A target formation energy in crystals of space group P4/mmm

Which of these 11 crystals of space group P4/mmm has a formation energy of -0.517 eV/atom, within 0.100 eV/atom? We'll check them one by one, using PBEsol in ABINIT.

First, the mean atomic mass. We already have it for all of them:

| candidate | mean atomic mass (u) |
|---|---|
| YScN2 | 40 |
| K2TaNbO6 | 45 |
| CdSnSe2 | 97 |
| BaTi2SnO6 | 45 |
| KSrHf2O6 | 58 |
| Ga2Ir | 111 |
| LiSbS2 | 48 |
| HfTi | 113 |
| W5Mo3 | 151 |
| BaTi2PbO6 | 54 |
| Ba2TiSnO6 | 54 |

Here is a useful trend. Among crystals of space group P4/mmm, when the mean atomic mass is higher, the formation energy is mostly higher too. Earlier results show this. We follow it.

Let's begin with KSrHf2O6. We get -3.009 eV/atom. Below target. Next is HfTi, whose mean atomic mass is higher, at 113 u. We get 0.090 eV/atom. The straight line through the last two results hits the target near 102 u in mean atomic mass. Of the crystals left, CdSnSe2 is nearest, with 97 u. It comes out at -0.453 eV/atom. That is within the tolerance of the target. So we have found it, after three runs.